### Which of the sheets that contain selenium has the in-plane Young's modulus we want?

Which of 8 sheets that contain selenium has an in-plane Young's modulus of 91.97 N/m, within 2.00 N/m? Calculations with r2SCAN+SOC in the unnamed plane-wave code, one candidate at a time, can find out.

Earlier calculations already give the mean nearest-neighbour distance of each candidate, as the table shows.

```
candidate  mean nearest-neighbour distance (Å)
WSeS                                     2.447
TaSeS                                    2.513
GaInSe2                                  2.561
WSn3SeS7                                 2.486
NbWSe4                                   2.549
ZrSnSe4                                  2.696
GaSe                                     2.451
NbSeS                                    2.520
```

Earlier results for sheets that contain selenium show that those with a larger mean nearest-neighbour distance mostly have a lower in-plane Young's modulus, which helps guide the choice.

1. First up is WSeS, with a result of 135.60 N/m.
2. Since the value is above the target, GaInSe2 follows, its mean nearest-neighbour distance of 2.561 Å being larger. It returns 62.35 N/m.
3. A straight line through the last two results puts the target at a mean nearest-neighbour distance of about 2.515 Å. Of the candidates left, TaSeS comes nearest (2.513 Å), and it gives 105.18 N/m.
4. By a linear estimate from the last two results, the target lies near a mean nearest-neighbour distance of 2.528 Å. The closest remaining candidate is NbSeS, at 2.520 Å, which yields 90.71 N/m.

This crystal fits, and the search ends here.